# Determination of the strain along [001] under uniaxial stress that gives SiGeO4 (C222_1) a prescribed volume per atom

The volume per atom of SiGeO4 (C222_1) depends on the strain along [001] under uniaxial stress. The setting at which it reaches 15.10 Å³, within 0.02 Å³, is located here by calculations with PBE in GPAW 26.7.0. The available settings are restricted to -1, 0, +1 and +2 %, and no intermediate values can be computed.

The search begins at 0 %, where the value obtained is 15.22 Å³.

The next run uses −1 % and gives 15.10 Å³. This setting was chosen because the value so far was too high, and stretching a crystal usually gives it more volume. It agrees with the target of 15.10 Å³ within the tolerance, which concludes the search.